The task is to find the biaxial strain in the (001) plane that brings the mean nearest-neighbour distance of Mg3ZnO4 (Pm-3m) to 2.0891 Å. A deviation of up to 0.0030 Å is accepted. We use PET-MAD-S 1.6 in UPET. The calculations can be done at -3, -2, -1 and 0 % only.

A first run at -3 % gives 2.0463 Å. The value so far is too low. It is known that stretching a crystal usually moves its atoms apart. The next run therefore used -2 % and gave 2.0674 Å. Drawing a straight line through the last two results gives about -1.0 %. The run at -1 %, the nearest setting, yields 2.0885 Å. This is close enough to the target of 2.0891 Å. The search stops here.